Calculations with PBEsol in VASP are used to determine the strain along [001] under uniaxial stress at which the uniaxial stress of LaYAl2O6 (I-42m) equals 2.4 GPa, within 0.3 GPa. Calculations are available only at the following settings: -1, -0.5, +0.5 and +1 %.

The first run, at -0.5 %, gives -1.5 GPa.

It is known that more stretching needs more tensile stress. As the value was too low, the search moved to +1 %, and the result was 2.9 GPa.

The target lies between the results at -0.5 % and +1 %, so the next run is at +0.5 %, between the two. It gives 1.5 GPa.

The target of 2.4 GPa falls between the results for +0.5 % and +1 %, which are neighbouring settings. Both results miss it by more than the tolerance. The nearest is +1 %, which gives 2.9 GPa. On a straight line between the two, the target corresponds to roughly +0.82 %.